Task: find the strain along [010] under uniaxial stress at which the volume per atom of Cu2SnS3 (Cc) reaches 19.48 Å³, within 0.01 Å³. Calculations with PBEsol in VASP answer this. Only the following settings are available for runs: -3.6, -2.4, -1.2 and 0 %.

The search begins at 0 %, with a result of 19.56 Å³. Stretching a crystal usually gives it more volume. As the value is too high, −2.4 % is the next setting to try. It gives 19.39 Å³. The last two runs, joined by a straight line, meet the target at roughly −1.1 %. The next run is at −1.2 %: 19.48 Å³. That meets the target within the tolerance. The search stops here after three runs.